## Which of the crystals that contain arsenic has the wanted bulk modulus

Among 14 crystals that contain arsenic, a crystal with a bulk modulus of 152 GPa, within 1 GPa, is sought. Each bulk modulus comes from a GFN1-xTB calculation in tblite, done one candidate after another. The table below lists the volume per atom of each candidate, taken from earlier calculations.

```
candidate	volume per atom (Å³)
AlGa2As2P (C2)	22.7
Al5InAs4P2 (Pmm2)	22.2
AlGa3TlAs5 (R3m)	25.4
AlGa4As5 (R3m)	23.6
Al4GaAs4P (I-4)	22.0
Al2Ga6As7N (P3m1)	22.0
Ga4SbAsP2 (I-42m)	24.3
Al6AsP5 (R3)	21.4
Ga3InAs4 (P3m1)	24.4
Ga7As5P2 (R3m)	23.5
In6AsP5 (C222)	26.8
B5SbAs2P2 (Imm2)	13.2
Ga4InAs5 (R3m)	24.3
Ga3AlAs4 (P3m1)	23.4
```

Guiding the choice here is a trend from earlier results for crystals that contain arsenic, in which a larger volume per atom mostly comes with a lower bulk modulus. In6AsP5 is the first candidate. Its bulk modulus is 65 GPa. B5SbAs2P2 follows, as its volume per atom of 13.2 Å³ is smaller and the last result was too low. The result is 152 GPa. This is within the tolerance of the target, so this crystal is the one sought.